Tuning the band gap of Cd5Te4Se (I-4) by shear strain between [110] and [001]

The question for this entry: at which shear strain between [110] and [001] does the band gap of Cd5Te4Se (I-4) reach 0.41 eV, within 0.01 eV? We answer it with PBEsol calculations in VASP 6.6.1. Runs are possible only at 0, +2.25, +4.5 and +6.75 %.

We start at 0 % and get 0.58 eV. The first run sat at one end of the available range and came out too high, so only settings on one side remain. The next run uses +4.5 % and gives 0.47 eV. A straight line through the last two runs reaches the target at about +7.0 %. The nearest setting we can use is +6.75 %, and it gives 0.41 eV. This is within the tolerance, and the search is complete after three runs.